In this example we had 13 crystals that contain oxygen and wanted to find one with a volume per atom of 9.8 Å³, within 0.3 Å³. We calculated the volume per atom with MACE-MPA-0+D3(BJ) in MACE, one candidate at a time.

Before starting, we collected the known mean atomic mass of each candidate in a table.

| candidate | structure | mean atomic mass (u) |
|---|---|---|
| BaSeO3 | P2_1/m | 52.9 |
| SrZr2PbO6 | P4mm | 57.3 |
| GeSn3O8 | C2/m | 46.4 |
| AlGa5In2O12 | P1 | 39.9 |
| BaCaSn2O6 | P4/mmm | 51.1 |
| ZnGe3O7 | C2 | 35.9 |
| As4S3O3 | C2 | 44.4 |
| Sc2Zn2CdO6 | R3m | 39.0 |
| Si2GeSnO8 | Imm2 | 31.3 |
| KNaTaNbO6 | R3m | 43.2 |
| TiP2O7 | P2_1 | 22.2 |
| Al4GeO8 | C2/m | 23.7 |
| Hf2TiPb3O9 | Pm | 78.0 |

Among crystals that contain oxygen, a higher mean atomic mass had mostly gone together with a larger volume per atom in earlier results. This pattern helped us decide which candidate to try.

The first candidate was Sc2Zn2CdO6, and its volume per atom came out as 13.0 Å³. We were above the target. Following the rule of thumb, we tried Al4GeO8, whose mean atomic mass of 23.7 u is lower. The result was 10.0 Å³. This crystal met the target of 9.8 Å³ within the tolerance, so we stopped.